The search concerns 16 films with (11-20) faces, of which one with an ionisation energy of 5.20 eV (within 0.08 eV) is wanted. Each ionisation energy is calculated separately with AM05 in SIESTA 5.4.2. Relaxation of the structures had been carried out beforehand with PBE. Values of the band gap, obtained in earlier calculations, are given for each candidate in the following table.

```
candidate	crystal structure	film	band gap (eV)
Al2InSb3(11-20)	P3m1	4.5 Å	1.431
Li3LaSeC(11-20)	P3m1	6.1 Å	1.044
CsMgCl3(11-20)	P6_3/mmc	14.9 Å	5.043
GaSe(11-20)	NiAs type	7.7 Å	0.784
Al2In3P5(11-20)	R3m	8.2 Å	1.468
Al4SbAs2P(11-20)	R3m	10.2 Å	0.473
Al2BiAs(11-20)	P3m1	12.8 Å	0.659
Ga3SbAs2(11-20)	P3m1	4.2 Å	1.414
Ga2BiP(11-20)	R3m	4.2 Å	1.389
MgCdSe2(11-20)	P3m1	4.3 Å	2.846
AlGa2InAs4(11-20)	R3m	4.1 Å	1.831
Al5As3P2(11-20)	R3m	8.0 Å	1.207
AlAuO2(11-20)	P6_3/mmc	7.3 Å	0.732
Al2GaP3(11-20)	P3m1	7.8 Å	1.311
Si2GeSn(11-20)	P3m1	4.1 Å, H-capped	2.578
Al3AsP2(11-20)	P3m1	7.9 Å	1.247
```

The choice is guided by earlier results for films with (11-20) faces, in which those with a larger band gap mostly have a higher ionisation energy.

1. An ionisation energy of 6.19 eV is obtained for the first candidate, MgCdSe2(11-20).
2. Since the target has been exceeded, Al2InSb3(11-20) is chosen for its smaller band gap of 1.431 eV, and it gives 4.88 eV.
3. From a linear estimate through the last two results, the target corresponds to a band gap of about 1.777 eV. The closest remaining candidate is AlGa2InAs4(11-20), with 1.831 eV, which yields 5.20 eV.

This crystal is therefore the one sought, and the search is ended.